## Finding the thickness of a film with (111) faces that gives Co (fcc) the wanted density of states near the Fermi level

Goal: find the thickness of a film with (111) faces at which Co (fcc) has a density of states near the Fermi level of 1.007 states/eV per atom, give or take 0.010 states/eV per atom. Method: PBEsol in GPAW 26.7.0. For this check, the available settings are 4, 8, 12 and 16 Å, so the answer has to come from one of those.

At 4 Å the result is 0.756 states/eV per atom.
The value from the first run is too low, and that run used the end setting of the range. So the only settings worth trying are on the opposite side. With 12 Å the result is 0.922 states/eV per atom.
The last step went the right way but not far enough, so next is 16 Å, further on. It gives 1.008 states/eV per atom.
That is within the tolerance, so the search stops here.